**How to find the biaxial strain in the (010) plane that gives LaScSi2O7 (C2) a wanted density**

Using PBE in VASP 6.6.1, we calculate the density of LaScSi2O7 (C2) at several settings of the biaxial strain in the (010) plane, looking for the one that gives 4.032 g/cm³ within 0.005 g/cm³. Runs are available at 0, +0.8, +1.6 and +2.4 % and at no other settings.

To begin, we try 0 %. The result is 4.062 g/cm³. The result is too high, and stretching a crystal usually lowers its density. Following that, we choose +1.6 % for the next run and obtain 4.000 g/cm³.

From a linear estimate through the last two runs we get about +0.77 %, so we run at the nearest available setting, +0.8 %. It gives 4.031 g/cm³. We are now close enough to the target of 4.032 g/cm³, and the search is complete after three runs.